### Search over biaxial strain in its plane for a given mean nearest-neighbour distance of HfTiSe4 (single layer)

The runs below seek the biaxial strain in its plane at which HfTiSe4 (single layer) has a mean nearest-neighbour distance of 2.614 Å, within 0.001 Å. All of them were carried out with CHGNet 0.3.0 in the chgnet package. The settings available for runs are 0, +0.75, +1.5 and +2.25 %, and each run uses exactly one of them.

The search begins at +0.75 %, where the result is 2.610 Å.

The value so far was too low, and since stretching a crystal usually moves its atoms apart, the search moved to +1.5 %, which gave 2.614 Å.

The result falls within the tolerance around the target 2.614 Å, which ended the search after two runs.